### Finding the pressure at which HgPbSeS (Pmm2) reaches a set lattice parameter b

Using PBEsol in VASP 6.6.1, runs at several settings of pressure are made until the lattice parameter b of HgPbSeS (Pmm2) lies within 0.005 Å of 5.560 Å. Runs can be done only at 0, 1.5, 3, 4.5 and 6 GPa.

At 0 GPa, the first run gives 5.654 Å.

The value so far is too high. Since pressure usually shortens the lattice parameters, the next setting is 1.5 GPa, which gives 5.636 Å.

Since the last step helped but fell short, 4.5 GPa comes next. It gives 5.577 Å.

A straight line through the last two runs reaches the target at about 5.4 GPa. The nearest available setting is 6 GPa, which gives 5.550 Å.

Neither 4.5 GPa nor 6 GPa gives a result within the tolerance, although the target of 5.560 Å lies between them and no setting exists in between. The nearer one is 6 GPa, which gives 5.550 Å. Interpolating linearly, the target would be reached at about 5.4 GPa.